Which of 12 crystals that contain tin has a band gap of 1.52 eV, within 0.10 eV? To answer this, the band gap was calculated for one candidate at a time with PBE in Quantum ESPRESSO 7.5. For every crystal, the structure entering these calculations had first been relaxed with PBEsol.

The mean atomic mass is already known for every candidate and is listed below.

| candidate | structure | mean atomic mass (u) |
|---|---|---|
| Cs2SnI6 | Fm-3m | 127.3 |
| Si3Ge2SnN8 | Pm | 32.9 |
| Si3SnO8 | Cmmm | 27.6 |
| SnPb6Te7 | R-3 | 161.1 |
| GeSn | P2 | 95.7 |
| Ni2SnBi | P-6m2 | 111.3 |
| SnO2 | I4_1/amd | 50.2 |
| Sc2ZnSnO6 | P-6m2 | 37.0 |
| ZrHfSnPb3O9 | Cm | 76.9 |
| SnSiO4 | I4_1md | 35.1 |
| Si3Ge5Sn2 | I-4m2 | 68.5 |
| SnC | wurtzite | 65.4 |

For crystals that contain tin, earlier results indicate that the band gap is mostly smaller where the mean atomic mass is higher. This relation was used to choose candidates.

For Cs2SnI6, the first candidate, the result is 0.00 eV. Below target. Next is Si3Ge5Sn2, chosen for its lower mean atomic mass (68.5 u), with the result 0.00 eV. Since the value is below the target, the next choice is Si3SnO8, whose mean atomic mass is lower at 27.6 u. The result is 3.40 eV. From a straight line through the two most recent results, the target corresponds to a mean atomic mass of roughly 50.2 u. The nearest remaining candidate, SnO2 (50.2 u), gives 1.59 eV. Because this result lies within the tolerance, this crystal is the one sought, identified after four runs.